## Picking one of the crystals that contain oxygen by its refractive index

Which of 10 crystals that contain oxygen has a refractive index of 2.64, within 0.03? The refractive index is computed one candidate at a time with PBEsol in VASP.

Previous calculations provide the minimum direct gap for each candidate, listed below.

```
candidate          structure  minimum direct gap (eV)
Ba3As2O8                R-3m                     4.48
Zn2Al3InO8              R-3m                     2.90
Li2TaPO6                  R3                     4.03
Lu2SO2                 P-3m1                     3.05
Y2O3                    R-3c                     4.56
PbZrO3      cubic perovskite                     2.35
ZrSiO4                 F-43m                     5.02
Sr2TiSnO6               I4/m                     3.06
KMg2BO3F2                R32                     4.84
CsLaMoO5              P4/nmm                     3.16
```

The choice uses a trend from earlier results for crystals that contain oxygen: where the minimum direct gap is larger, the refractive index is mostly lower. First up: Sr2TiSnO6, giving 2.23. Too low. A smaller minimum direct gap should help, so the next candidate is PbZrO3, with a minimum direct gap of 2.35 eV. It gives 2.64. So this one matches 2.64, and the search ends here.